The question here is at which pressure the density of CuAu2Sn3 (R-3c) reaches 11.09 g/cm³, to within 0.02 g/cm³. We answer it with PBEsol calculations in the unnamed plane-wave code. We can run calculations at 0, 1.5, 3 and 4.5 GPa and at no other settings.

We start at 0 GPa, which gives 10.60 g/cm³. As pressure raises the density, and the result so far is too low, 1.5 GPa is tried next. It yields 10.77 g/cm³. A straight line through the last two runs reaches the target at about 4.3 GPa. The nearest available setting is 4.5 GPa, which gives 11.08 g/cm³. That is within the tolerance, and the search is complete.